Calculations with PBEsol in Quantum ESPRESSO are used to find the pressure at which the mean nearest-neighbour distance of LiI (rock salt) comes to 2.7768 Å, within 0.0080 Å. Calculations can be run only at the settings 0, 1.5, 3 and 6 GPa, so the answer has to be taken from among these values.

The result of the first run, at 0 GPa, is 2.9513 Å. It is known that pressure usually brings the atoms closer together. As the value obtained so far is too high, the search moves to 3 GPa, and the result there is 2.8498 Å. Drawing a straight line through the two latest points puts the target at roughly 5.2 GPa. At 6 GPa, the nearest available setting, the result is 2.7813 Å. This is close enough to the target to fall within the tolerance, and the search finishes with three runs.